### Choosing the share of Ga replaced by Al that gives Ga3In3Te2Se4 (single layer) its target lattice parameter b

Which share of Ga replaced by Al gives Ga3In3Te2Se4 (single layer) a lattice parameter b of 20.682 Å, within 0.005 Å? Runs with r2SCAN in GPAW 26.7.0 settle this. The runs are restricted to 0, 33.3, 66.7 and 100 %, and no other settings are available.

Run 1 at 0 %: 20.711 Å. The first run, at the outermost setting, gave a value that is too high. With that, the search can only move in one direction. Next comes 33.3 %, with a result of 20.699 Å. A straight line through the last two runs reaches the target at about 80 %. The nearest available setting is 66.7 %, which gives 20.672 Å. The target of 20.682 Å falls between the results for 33.3 % and 66.7 %, which are adjacent settings, yet neither result is within the tolerance. We therefore report the closest, 66.7 %, at 20.672 Å. Linear interpolation between the two places the target at roughly 54 %.